For LaLuO3 (Pnma), we search for the biaxial strain in the (010) plane that brings the volume per atom to 14.88 Å³. A result within 0.02 Å³ counts as a match. The method is MACE-MPA-0, and the program is MACE 0.3.16. Only the following settings are possible for the runs: -0.8, 0, +0.8 and +1.6 %.

The first run is at −0.8 %. It gives 14.50 Å³. It is known that stretching a crystal usually gives it more volume. The current value is too low, so the next setting was +0.8 %. This run gave 14.75 Å³. Fitting a straight line to the last two runs, we expect the target at about +1.63 %. We run at +1.6 %, as close as we can get. The result is 14.88 Å³. That is close enough to the target of 14.88 Å³. The search stops here.

Every run from the steps above appears in the table below, with the first run at the top.

| strain (%) | volume per atom (Å³) |
|---|---|
| −0.8 | 14.50 |
| 0.8 | 14.75 |
| 1.6 | 14.88 |